# Which of the crystals that contain sulfur has the wanted Young's modulus

This entry searches 14 crystals that contain sulfur for one with a Young's modulus of 59 GPa, within 2 GPa. Each candidate is calculated in turn with PBE+D3(BJ) in the unnamed plane-wave code. Earlier calculations already give the formation energy for every candidate, as listed here.

| candidate | structure | formation energy (eV/atom) |
|---|---|---|
| Zr3Se5S | Cm | -1.399 |
| VSeS | P3m1 | -0.840 |
| In4Te3S3 | P2/m | -0.392 |
| In4TeSe2S | P3m1 | -0.434 |
| In3TeSeS | Cm | -0.428 |
| In2TeS | P3m1 | -0.394 |
| Ga3SeS2 | C2/m | -0.669 |
| MoTeS | P6_3mc | -0.599 |
| GaIn3Se2S2 | Pm | -0.546 |
| ZrHf2Te2S4 | C2/m | -1.383 |
| HfPtS4 | P2/m | -0.989 |
| HfSnSe2S2 | P3m1 | -0.972 |
| GaInSeS | R3m | -0.572 |
| TiPtSe2S2 | P2/m | -0.764 |

For crystals that contain sulfur, earlier results point to a simple pattern: the formation energy and the Young's modulus tend to move in opposite directions. A higher formation energy mostly means a lower Young's modulus, and the choice follows from that.

Starting with GaInSeS, the calculation gives 46 GPa. The value falls short, so the search turns to TiPtSe2S2, whose formation energy is lower at -0.764 eV/atom. Its result is 60 GPa. The result falls within the tolerance, so this crystal is the answer and no more candidates need checking.